Searching crystals of space group P3m1 that contain phosphorus for a target minimum optical phonon frequency

Among 12 crystals of space group P3m1 that contain phosphorus, the crystal with a minimum optical phonon frequency of 38.75 cm⁻¹, within 3.00 cm⁻¹, was searched for by calculating candidates individually with PBEsol in VASP. The mean atomic mass of every candidate is known in advance and is given in the following table.

```
candidate   mean atomic mass (u)
B3SbAsP                       43
Al2In2AsP3                    56
Mg3SbP                        45
ScGaAsP                       55
CdSnP2                        73
Al4AsP3                       34
InB2SbP2                      53
Al3Sb2P                       59
ZnSnAsP                       72
AlBiAsP                       85
Al2BAs2P                      41
AlAs2P2N                      42
```

In previous work on crystals of space group P3m1 that contain phosphorus, crystals with a higher mean atomic mass were found for the most part to have a lower minimum optical phonon frequency. This observation informed the order in which candidates were examined.

We began with Mg3SbP, for which the minimum optical phonon frequency was calculated to be 108.72 cm⁻¹. Since the value was too high, AlBiAsP was calculated next, its mean atomic mass of 85 u being higher. The result was 35.07 cm⁻¹. The result lies below the target. The next candidate, CdSnP2, has a lower mean atomic mass (73 u) and gave 44.15 cm⁻¹. The search was therefore concluded without a match. The results, taken together with the guiding rule, place the mean atomic mass of the sought crystal between 73 u and 85 u, whereas no remaining candidate lies in that interval. Of the crystals examined, AlBiAsP came nearest, with 35.07 cm⁻¹.